**Finding the share of Ge replaced by Sn that gives Ge (diamond) a chosen mean nearest-neighbour distance**

For Ge (diamond), a mean nearest-neighbour distance of 2.6506 Å is targeted, with a tolerance of 0.0200 Å. The share of Ge replaced by Sn is varied, and each setting is calculated with MACE-MPA-0 in MACE 0.3.16. The search is restricted to 0, 25, 50, 75 and 100 %, since runs are possible at these settings alone.

A first calculation is made at 75 %. It yields 2.7333 Å. The value exceeds the target. A second setting, 25 %, is tried to see how the result responds. It gives 2.5371 Å.

Following a straight line through the two latest results, the target should lie near 54 %. The run is made at 50 % and yields 2.6447 Å. With this result, the target of 2.6506 Å is met within the tolerance. The search is complete.